Search over pressure for a chosen lattice parameter c of TiCo2Mo2Si3 (Cmcm)

I search for the pressure that gives TiCo2Mo2Si3 (Cmcm) a lattice parameter c of 11.9604 Å (tolerance 0.0060 Å), calculating with PBEsol in the unnamed code. My calculations are restricted to 0, 2, 4 and 6 GPa, so the answer has to come from those runs.

At 0 GPa the first run gives 12.0389 Å. The last result is too high, and pressure usually shortens the lattice parameters. I therefore chose 4 GPa as the next setting. Result: 11.9773 Å. Taking the last two points as a straight line puts the target at roughly 5.1 GPa, so I go to 6 GPa, the nearest setting. It gives 11.9463 Å. Search finished with no setting inside the tolerance. 4 GPa and 6 GPa sit next to each other and their results enclose 11.9604 Å. The better of the two is 6 GPa, giving 11.9463 Å. A straight line through both results crosses 11.9604 Å at about 5.1 GPa.